Our task concerns CsPbI2Br (P4/mmm). We look for the pressure at which its mean nearest-neighbour distance is 3.28 Å, within 0.01 Å. The calculations use PBEsol and run in Quantum ESPRESSO. Only the following settings can be chosen for a run: 0, 1, 2 and 4 GPa.

We begin at 4 GPa. The first run gives 3.12 Å.

The current value is too low. Here the physics helps, since pressure usually brings the atoms closer together. The next setting is therefore 2 GPa. It gives 3.19 Å.

A straight line through the two latest points crosses the target at roughly −0.6 GPa. So we go to 0 GPa, the nearest setting. This gives 3.28 Å.

We have hit the target within the tolerance. The search is over.